# Screening crystals that contain copper for a chosen formation energy

I go through 11 crystals that contain copper one by one, calculating the formation energy with r2SCAN+rVV10 in VASP 6.6.1, until one is within 0.06 eV/atom of -0.94 eV/atom.

For all candidates the mean atomic mass is known beforehand, as listed here:

```
candidate  structure  mean atomic mass (u)
Co2CuSn      Heusler                    75
Nb3Cu           Cmmm                    86
CuO           P4/nmm                    40
ZrNi4Cu        F-43m                    65
TiCu4Ag        F-43m                    68
Ta2Cu         P4/mmm                   142
MgCdCu2O4       P4mm                    41
Cu7AuO4         P2/m                    59
CuRu3           Pmm2                    92
CuCNO             Cm                    26
AlCuO2          R-3m                    31
```

I go by a trend from earlier results for crystals that contain copper: the ones with a higher mean atomic mass mostly also have a higher formation energy. The first crystal I calculate is TiCu4Ag, with a formation energy of -0.04 eV/atom. Too high. I switch to a lower mean atomic mass, choosing AlCuO2 at 31 u: -2.38 eV/atom. Taking the last two results as a straight line, the target lies at a mean atomic mass near 54 u, so I calculate Cu7AuO4 (59 u) next: -0.45 eV/atom. A straight line through the last two results puts the target at a mean atomic mass of about 52 u. Of the candidates left, MgCdCu2O4 is nearest (41 u), and it gives -1.16 eV/atom. Stopping the search. The rule I followed, together with the results so far, points to a mean atomic mass between 41 u and 59 u for the crystal I am after. I have no untried candidate in that window. Of everything I computed, MgCdCu2O4 came closest, at -1.16 eV/atom.